The question is which biaxial strain in the (010) plane brings the volume per atom of In2Ir (Fddd) to 20.445 Å³, with a tolerance of 0.010 Å³. It is answered with SevenNet-0 calculations in SevenNet. The available settings are limited to -1.6, -0.8, 0, +0.8 and +1.6 %.

The first run, at 0 %, gives 20.592 Å³. The value so far is too high. Since stretching a crystal usually gives it more volume, the next setting is -1.6 %, which gives 20.439 Å³. With this result the target of 20.445 Å³ is met within the tolerance, after two runs in total.